**Target ionisation energy for MgCl2 (R-3m), varying the number of layers**

This search looks for the number of layers that brings the ionisation energy of MgCl2 (R-3m) to 8.532 eV, within 0.009 eV, using PBE+D3(BJ) in GPAW 26.7.0 with local orbitals. Possible settings: 1, 2, 3 and 4 layers only.

Run one is at 3 layers and gives 8.396 eV.

Too low, with no direction known from one run. Second run at 4 layers: 8.353 eV.

The last change moved away from the target, so 2 layers, on the other side, is next and gives 8.485 eV.

The last change moved toward the target without reaching it, so 1 layer is next and gives 8.531 eV.

Target reached within the tolerance after four runs, so no further runs are needed.

Table of these runs, chronological:

```
layers	ionisation energy (eV)
3	8.396
4	8.353
2	8.485
1	8.531
```